Goal: a mean nearest-neighbour distance of 2.6460 Å for In3Cu4Sn (Pmm2), within 0.0030 Å, by choosing the strain along [001] under uniaxial stress. Method: r2SCAN, run in VASP. Runs are available only at -2.4, -1.2, 0, +1.2 and +2.4 %.

The starting point is 0 %. There the value is 2.6223 Å. At this point the value is too low. A known fact helps here: stretching a crystal usually moves its atoms apart. It points the search toward +2.4 %. The value for +2.4 % is 2.6515 Å. Between 0 % and +2.4 % the value crosses the target. So we choose +1.2 % next, which gives 2.6383 Å. The search ends without a match. Settings +1.2 % and +2.4 % sit next to each other. Their results enclose 2.6460 Å. Neither is close enough. The best run is +2.4 %, giving 2.6515 Å. A linear estimate places the target at about +1.9 %.